# Static permittivity of MgO (rock salt) as a function of biaxial strain in the (001) plane

The target is a static permittivity of 10.3 for MgO (rock salt), within 0.1. To find the biaxial strain in the (001) plane that gives it, runs with PBEsol in Quantum ESPRESSO were made. Runs are restricted to 0, +1, +2 and +3 %, and no intermediate settings can be computed.

With the first setting, +3 %, the value is 12.9. A value that is too high, from a first run at an extreme setting, leaves settings on one side only. Next in line was +2 %, which gave 11.7.

A straight line through the last two runs reaches the target at about +0.8 %. The nearest available setting is +1 %, which gives 10.8. The last two runs, joined by a straight line, point to about +0.4 %. Taking the nearest setting, 0 %, gives 10.3. With this, the search is complete after four runs.